Finding the pressure that gives ZnCdSe2 (P3m1) its wanted lattice parameter c

At which pressure does the lattice parameter c of ZnCdSe2 (P3m1) reach 6.730 Å, within 0.007 Å? Calculations with PBEsol in VASP answer this. The available runs use 0, 2, 4 and 6 GPa, and nothing lies in between.

A first run at 0 GPa returns 6.839 Å. The current result is too high. Since pressure usually shortens the lattice parameters, the next run moves to 2 GPa, which gives 6.781 Å. A straight line through the last two runs reaches the target at about 3.8 GPa. The nearest available setting is 4 GPa, and it gives 6.734 Å. With this value inside the tolerance, no further run is needed.